# Pressure and the band gap of O (C2/m)

The search described here concerns the pressure at which the band gap of O (C2/m) attains 1.4 eV, allowing a deviation of 0.1 eV. It relies on calculations with r2SCAN, run in VASP. The atomic positions and cell shapes were taken from earlier relaxations carried out with HSE06+D3. For this purpose, computations are limited to the values 0, 1.5, 3, 4.5 and 6 GPa.

The starting point is 0 GPa, which gives 2.5 eV. The search began at the edge of the range of settings, where the computed value proved too high. All remaining candidates lie on a single side, and among them 3 GPa is examined next, with a result of 1.8 eV. According to a linear estimate from the last two runs, the target lies at about 4.7 GPa. The calculation is carried out at 4.5 GPa, the nearest available setting, and produces 1.6 eV. A straight line fitted to the last two values meets the target at approximately 6.0 GPa. The run at 6 GPa, the setting closest to this estimate, returns 1.4 eV. At 6 GPa, the calculation gives 1.4 eV, which meets the target. This completes the search after four runs.